# Pressure needed for a chosen minimum direct gap in Zr3HfO8 (I-42m)

This entry tracks a search for the pressure that brings the minimum direct gap of Zr3HfO8 (I-42m) to 4.723 eV, within 0.005 eV, using r2SCAN calculations in the unnamed plane-wave code. Bear in mind that we can only look at 0, 3, 6 and 12 GPa, since those are the settings for which runs can be done here.

At 0 GPa, the starting point, the result is 4.776 eV.

The first run sat at one end of the available settings and its value came out too high. That leaves only the settings on one side, so the next run uses 3 GPa, which gives 4.749 eV.

A straight line through the last two runs reaches the target at about 5.9 GPa. The nearest available setting is 6 GPa, which gives 4.726 eV.

The search is finished: the result lies within the tolerance, reached in three runs.